This brief looks among 12 crystals of space group P4mm for one with an effective hole mass of 0.494 mₑ, with a tolerance of 0.040 mₑ. Runs use PBEsol in CP2K, one candidate at a time.

Known minimum direct gaps from earlier calculations, one per candidate:

```json
[
  {"candidate": "K3TaNb2O9", "minimum direct gap (eV)": 2.28},
  {"candidate": "KLaTaInO6", "minimum direct gap (eV)": 2.37},
  {"candidate": "Ti2SnPbO6", "minimum direct gap (eV)": 2.11},
  {"candidate": "Ti2GePbO6", "minimum direct gap (eV)": 2.57},
  {"candidate": "ScAl2GaN4", "minimum direct gap (eV)": 0.68},
  {"candidate": "Mg2ZnCdS4", "minimum direct gap (eV)": 1.28},
  {"candidate": "CsNbO3", "minimum direct gap (eV)": 2.53},
  {"candidate": "ZrSnPb2O6", "minimum direct gap (eV)": 2.33},
  {"candidate": "HfSnPb2O6", "minimum direct gap (eV)": 2.41},
  {"candidate": "ZrHfPb2O6", "minimum direct gap (eV)": 2.48},
  {"candidate": "ZrSnO3", "minimum direct gap (eV)": 1.98},
  {"candidate": "BaCaTi2O6", "minimum direct gap (eV)": 2.28}
]
```

I rely on a trend from earlier results for crystals of space group P4mm: those whose minimum direct gap is larger mostly have an effective hole mass that is larger.

1. The first candidate is BaCaTi2O6, and its effective hole mass comes out as 1.308 mₑ.
2. The result is above the target. Next is Mg2ZnCdS4, whose minimum direct gap is smaller at 1.28 eV. It gives 0.424 mₑ.
3. Since the value falls short, I move to a larger minimum direct gap and choose ZrSnO3 (1.98 eV). The result is 0.484 mₑ.

It matches the target of 0.494 mₑ, and I stop after three runs.